A volume per atom of 24.88 Å³, within 0.70 Å³, is the target for a search among 11 crystals of space group R3m. The calculations use PBE in the unnamed code, one candidate after another. Known values of the mean atomic mass for all candidates:

| candidate | mean atomic mass (u) |
|---|---|
| In4CdAs4Te | 99.90 |
| Al2Ga2Sb3As | 79.20 |
| CdSnTeS | 97.69 |
| HfTi4V2N7 | 40.71 |
| Al2SbP | 51.67 |
| Sc2SeC | 45.22 |
| TaNb2VC3 | 64.82 |
| LaZnGaPt | 117.27 |
| In4CdAs4S | 90.34 |
| ZnHg3Se3S | 117.02 |
| CaMg2HgTe4 | 99.96 |

Earlier results for crystals of space group R3m show that those with a higher mean atomic mass mostly have a larger volume per atom. This guides the choice among the candidates.

1. Starting with HfTi4V2N7, the result is 9.65 Å³.
2. To raise the result, a crystal with a higher mean atomic mass is taken: CaMg2HgTe4 (99.96 u). Its result is 28.98 Å³.
3. Drawing a straight line through the last two results gives a mean atomic mass of about 87.39 u. In4CdAs4S, with 90.34 u, lies nearest and yields 28.98 Å³.
4. To lower the result, a crystal with a lower mean atomic mass is taken: Al2Ga2Sb3As (79.20 u). Its result is 28.54 Å³.
5. The result is too high. A crystal with a lower mean atomic mass follows, Al2SbP at 51.67 u, and gives 25.23 Å³.

Its result meets the target of 24.88 Å³ within the tolerance, and the search among the crystals ends.